The goal is to find, among 11 crystals of four elements, a crystal with a formation energy of -1.3959 eV/atom. A deviation of 0.0900 eV/atom is accepted. The formation energy of each candidate is computed separately with PBE in SIESTA. The candidates and their volumes per atom, known from earlier calculations, are shown in the table below.

| candidate | structure | volume per atom (Å³) |
|---|---|---|
| K2ZrAl2O6 | R-3m | 16.0 |
| In4SbAs2P | Cm | 30.9 |
| HfSnPb2O6 | Pmm2 | 14.6 |
| Si11GeSn2C2 | Cm | 19.6 |
| Pt5RuSiGe2 | Pm | 15.6 |
| ZrTi3Si2Ge2 | Pm | 16.4 |
| Sr2CuWO6 | Fm-3m | 12.9 |
| Ba3CaP2O | P4/mmm | 34.0 |
| Ti2Ta2CN3 | Pmm2 | 10.4 |
| ZrTiSn2O6 | P4mm | 14.2 |
| Hg4Te2SeS | R3m | 31.4 |

Earlier results indicate a rule for crystals of four elements. Those with a larger volume per atom mostly show a higher formation energy. The search relies on this rule. The calculation for In4SbAs2P comes first. It yields -0.2006 eV/atom. This is too high. A crystal with a smaller volume per atom is next: Si11GeSn2C2, with 19.6 Å³. It gives 0.3457 eV/atom. The result for Si11GeSn2C2 moved away from the target, against the rule of thumb. So volume per atom is not all that counts. Since the result is too high, Ti2Ta2CN3 is chosen next for its smaller volume per atom of 10.4 Å³. It yields -1.4167 eV/atom. This matches the target of -1.3959 eV/atom within the tolerance. It is the crystal that was sought.